**Finding the volume per atom that gives Bi (fcc) a chosen pressure**

The task is to find the volume per atom at which Bi (fcc) has a pressure of 4.1 GPa, within 0.5 GPa, using BLYP in the unnamed code. Calculations are available only at 30.451, 31.835, 33.219, 34.604, 35.988, 37.371 and 38.756 Å³.

The first run, at 34.604 Å³, gives −0.2 GPa.

So far the result is too low, and a smaller volume means a higher pressure. The search therefore continues with 31.835 Å³, giving 3.9 GPa. This is within the tolerance, so the search ends after two runs.